# Ionisation energy of ZnBe3Se2S2 (R3m) as a function of thickness of a film with (11-20) faces

Goal: find the thickness of a film with (11-20) faces at which ZnBe3Se2S2 (R3m) has an ionisation energy of 6.576 eV, within 0.040 eV. We use HSE06 calculations in VASP. Structure relaxation was done with PBEsol prior to the calculations listed here. Values are available at 3.6, 5.4, 7.2 and 9 Å. Other settings have no entries.

First run: at 3.6 Å, 7.083 eV. The first result, from an end setting, was too high. Settings on one side are all that is left. We try 5.4 Å next. The result is 6.694 eV. Still short of the target. We continue in the same direction to 7.2 Å, which gives 6.578 eV. That is within the tolerance. In total the search took three runs.